The lattice parameter a of AlP (wurtzite) depends on the pressure. Runs with GFN1-xTB in tblite are used to find where it comes to 3.9159 Å, within 0.0010 Å. Runs can only be done at 0, 0.5, 1 and 1.5 GPa. Nothing in between is available.

We start at 1.5 GPa and obtain 3.8988 Å. We know that pressure usually shortens the lattice parameters. With the value so far too low, the next setting to try is 0.5 GPa. It gives 3.9165 Å. The target of 3.9159 Å is met within the tolerance, and the search finishes after two runs.